Worked solution: matching the mean nearest-neighbour distance of Co (hcp) by choice of shear strain between [1-100] and [0001]

Here I determine the shear strain between [1-100] and [0001] at which Co (hcp) reaches a mean nearest-neighbour distance of 2.4293 Å, within 0.0030 Å, by calculation with r2SCAN in the unnamed plane-wave code. I can only carry out calculations at 0, +1.5, +3 and +4.5 % and at no other setting.

Starting at 0 %, I get 2.4640 Å. Starting from the extreme setting gave a value that is too high, so I move inward to +1.5 %. The result is 2.4467 Å. A linear estimate from the last two runs puts the target at about +3.0 %. I use the nearest setting, +3 %, and obtain 2.4312 Å. That is close enough to the target of 2.4293 Å, and I stop.